Target: a formation energy of -0.1969 eV/atom within 0.0300 eV/atom. Candidates: 11 crystals that contain phosphorus. Calculations: PBEsol, VASP, one at a time.

For each candidate, the volume per atom is already available from earlier calculations:

```
candidate,structure,volume per atom (Å³)
Al7Sb4P3,R3m,25.30
Al2Ga2AsP3,P3m1,20.87
Ga4Sb2AsP,P-42m,24.80
Mn3Ni2AgP3,Amm2,11.95
GaInAsP,Ima2,24.00
V2AsP,Amm2,13.78
NbPF,Cmmm,15.92
Al3GaAsP3,Pmm2,20.97
SrCuP,P6_3/mmc,20.14
Al2In2SbP3,Pm,24.86
Ga2In2AsP3,Pmm2,23.28
```

Trend for crystals that contain phosphorus from earlier results: larger volume per atom, mostly higher formation energy. The candidates are chosen accordingly.

Starting with GaInAsP, the formation energy comes out as -0.2437 eV/atom. Too low, so a crystal with a larger volume per atom is next: Ga4Sb2AsP, with volume per atom 24.80 Å³. It gives -0.1892 eV/atom. This crystal is the one sought, and the search ends.